# Finding the strain along [0001] under uniaxial stress that gives MgZnO2 (P3m1) a chosen minimum direct gap

The question is at which strain along [0001] under uniaxial stress the minimum direct gap of MgZnO2 (P3m1) reaches 3.547 eV, within 0.007 eV. Calculations with HSE06@PBE in GPAW are used to answer it. The geometries used here come from an earlier relaxation with PBEsol. Runs can be carried out at 0, +1.5, +3 and +4.5 %, and at no other setting.

A first run at 0 % gives 3.584 eV. The opening run, at an outermost setting, returned a value above the target. All remaining candidates lie on one side of it. The search continues with +1.5 %, which gives 3.545 eV. This lies within the tolerance of the target, and the search ends.